The task: among 13 films that contain magnesium, find one with an ionisation energy of 3.47 eV, within 0.10 eV. Each candidate takes a PBE calculation in CP2K 2026.2, run one after another. The crystal structures were relaxed beforehand with another method, PBEsol.

The table below lists the band gap of every candidate, taken from earlier calculations.

| candidate | crystal structure | film | band gap (eV) |
|---|---|---|---|
| Mg2Si(111) | antifluorite | 11.0 Å | 0.713 |
| Mg2P2O7(110) | C2/m | 5.0 Å | 4.499 |
| Mg2CdO3(010) | Immm | 4.4 Å | 1.801 |
| CaMgTe2(11-20) | P3m1 | 4.7 Å | 2.225 |
| MgO(10-10) | wurtzite | 5.7 Å | 2.803 |
| Mg3Cd2O5(010) | Immm | 8.9 Å | 1.636 |
| CaMgSi(010) | – | 9 Å, Mg at the surface | 0.314 |
| Mg4SiGe(11-20) | R-3m | 4.5 Å | 0.452 |
| Mg5Se2S3(010) | Cm | 4.1 Å | 3.393 |
| BaMgGe(100) | P4/nmm | 4.6 Å | 0.267 |
| MgCoF4(010) | Cmmm | 6.6 Å | 0.810 |
| Mg5Zn5Se6O4(11-20) | – | 10 Å, O at the surface | 1.762 |
| MgSnS2(001) | – | 10 Å, Sn at the surface | 0.693 |

For films that contain magnesium, earlier results suggest that the ionisation energy is mostly higher when the band gap is larger. We let this guide the search.

The first candidate is Mg5Zn5Se6O4(11-20), with an ionisation energy of 5.37 eV. That is too high, so the next crystal should have a smaller band gap: BaMgGe(100), with 0.267 eV. It gives 2.03 eV. From the last two results, a linear estimate gives a band gap of about 0.912 eV. We take MgCoF4(010), the nearest remaining crystal at 0.810 eV, and get 5.61 eV. A linear estimate from the last two results points to a band gap near 0.485 eV. The closest remaining candidate is Mg4SiGe(11-20), at 0.452 eV, which gives 3.78 eV. Draw a straight line through the last two results: it reaches the target at a band gap of about 0.391 eV. Among those left, CaMgSi(010) with 0.314 eV is nearest. Its result is 3.43 eV. This crystal meets the target within the tolerance, and the search ends after five runs.